The task is to find one of 12 crystals that contain titanium whose minimum optical phonon frequency is 139 cm⁻¹, within 6 cm⁻¹. The minimum optical phonon frequency is obtained from calculations with PBEsol in GPAW, made for a single candidate at a time. For each of the candidates, the bulk modulus has been determined in previous calculations. The values are as follows.

| candidate | structure | bulk modulus (GPa) |
|---|---|---|
| TiAl2Cu | P3m1 | 106.37 |
| HfTiC2 | P4/mmm | 255.53 |
| TiAlCu | I4mm | 133.97 |
| TiGeO4 | Cmmm | 233.75 |
| TiCoAs | half-Heusler | 181.92 |
| Ba2TiNbO6 | Fm-3m | 180.17 |
| CaTi2PbO6 | Pmm2 | 67.13 |
| Ti2TaNbC4 | P4/mmm | 303.41 |
| PbTiO3 | P4mm | 80.50 |
| CsRbTiF6 | P3m1 | 23.55 |
| Ti3Cu | Pm-3n | 133.77 |
| TiTaGe2 | R-3m | 140.31 |

The candidates are chosen with a rule drawn from earlier results for crystals that contain titanium, in which those with a higher bulk modulus have mostly shown a higher minimum optical phonon frequency. Taking CaTi2PbO6 as the first candidate, we obtain a minimum optical phonon frequency of 81 cm⁻¹. To raise the result, a crystal with a higher bulk modulus is chosen, namely TiTaGe2 at 140.31 GPa, and it yields 142 cm⁻¹. The search is complete with TiTaGe2, whose value of 142 cm⁻¹ is close enough to 139 cm⁻¹.